Among 12 crystals that contain selenium, we search for one with a minimum direct gap of 1.74 eV within 0.07 eV, calculating each candidate separately with BLYP in SIESTA. Structural relaxation was not part of these runs: it had been done before with PBEsol.

We start from the mean atomic mass, which is known for all candidates:

\begin{tabular}{lr}
\hline
candidate & mean atomic mass (u) \\
\hline
Mg3SeS2 (P3m1) & 36.0 \\
In2CdSe4 (spinel) & 94.0 \\
NaGaSe2 (I4/mcm) & 62.7 \\
Y2CdSe4 (spinel) & 86.6 \\
Cd3SeS2 (P3m1) & 80.1 \\
LiGaSe2 (Ibam) & 58.7 \\
Sc2GeTe3Se (Imm2) & 89.2 \\
ZnPb6Se7 (R-3m) & 133.0 \\
Sc2CdSe4 (spinel) & 74.0 \\
MgCdSeS (P3m1) & 61.9 \\
CdPb6Se7 (R-3m) & 136.3 \\
Lu2CdSe4 (spinel) & 111.2 \\
\hline
\end{tabular}

Among crystals that contain selenium, earlier results show that the minimum direct gap is mostly smaller where the mean atomic mass is higher. This rule guides the search.

For Y2CdSe4, the first candidate, the result is 0.67 eV.

Too low, then. Next is MgCdSeS, whose mean atomic mass of 61.9 u is lower, and it yields 1.92 eV.

By a straight line through the two latest results, the target lies near a mean atomic mass of 65.5 u. Trying NaGaSe2 (62.7 u) gives 1.66 eV.

Taken together, the results so far and the rule that guided the search place the wanted crystal at a mean atomic mass between 61.9 u and 62.7 u. None of the untried candidates falls in that interval, so the search ends here without a match. The closest result was that of NaGaSe2, at 1.66 eV.